**Finding the biaxial strain in the (10-10) plane that gives EuSnN2 (P3m1) a target volume per atom**

For EuSnN2 (P3m1), find the biaxial strain in the (10-10) plane that gives a volume per atom of 18.228 Å³, to within 0.020 Å³. You compute each setting with PBE in VASP. You can run the calculation only at -3, -2, -1 and 0 %.

At 0 %, the first calculation yields 18.375 Å³. So far the result is too high. We know that stretching a crystal usually gives it more volume. This tells us which side to search, and the next run uses -1 %, which gives 18.226 Å³.

The value is within the tolerance, and the search ends after two runs. Between the runs, the value would hit exactly 18.228 Å³ near -0.99 %.